The minimum direct gap of 11 crystals that contain germanium is calculated one by one with LDA (GPAW) until one reaches 2.664 eV within 0.200 eV. Before the runs, all structures had been relaxed with r2SCAN.

Candidates with their known mean atomic mass:

\begin{tabular}{lrr}
\hline
candidate & structure & mean atomic mass (u) \\
\hline
SrGeH2O4 & I-42d & 28.28 \\
Hf2SiGeO8 & I-4 & 48.81 \\
GeSnO4 & P2/c & 42.56 \\
TiGeO4 & Pnc2 & 30.75 \\
Si2GeSnO8 & P3 & 31.29 \\
Mg2GeSnO6 & Cc & 33.59 \\
Ru4Si3Ge & R3 & 70.15 \\
Si2GeSnO8 & C2 & 31.29 \\
ScGe4Bi3Te10 & Pm & 124.36 \\
Si3Ge & Cmcm & 39.22 \\
TlGeI3 & cubic perovskite & 131.54 \\
\hline
\end{tabular}

Guide for the search: in earlier results for crystals that contain germanium, minimum direct gap mostly falls as mean atomic mass rises, a higher mean atomic mass going with a smaller minimum direct gap. Run 1, SrGeH2O4: minimum direct gap 4.257 eV. Too high, so the search moves to a higher mean atomic mass. Ru4Si3Ge, with 70.15 u, gives 0.279 eV. A line through the last two points gives mean atomic mass near 45.05 u. GeSnO4, at 42.56 u, is nearest. Result 1.641 eV. This is too low, so the next candidate has a lower mean atomic mass: TiGeO4, with 30.75 u. It gives 2.624 eV. This crystal fits. No further candidates checked.